# Tuning the volume per atom of Sr2NbBiO6 (Pmm2) by pressure

At which pressure does the volume per atom of Sr2NbBiO6 (Pmm2) come to 15.5 Å³, within 0.1 Å³? We answer this with calculations using SevenNet-0 in SevenNet 0.13.0. Calculations were possible only at 0, 4, 8 and 12 GPa.

Our first run is at 0 GPa, and it comes out at 17.6 Å³. The value so far is too high. Since pressure lowers the volume per atom, the next setting should lie on the side that corrects this, so we try 4 GPa, which gives 16.4 Å³. Drawing a straight line through the last two results, we expect the target at about 7.0 GPa. The nearest setting we can use is 8 GPa. It gives 15.5 Å³. Since the result now agrees with the target within the tolerance, no further runs are needed.